At what pressure does the change in volume per atom of MoB2 (P6/mmm) reach −5.409 %, within 0.200 %? Calculations with PET-OMAD-S in UPET answer this. The settings that can be computed are 5, 10, 15 and 20 GPa.

The first run, at 20 GPa, gives −6.721 %.

The first run sat at the edge of the available settings. It came out too low. Settings on only one side are left to try. The run with 15 GPa gives −5.340 %.

This lies close enough to the target of −5.409 %. The search stops after two runs.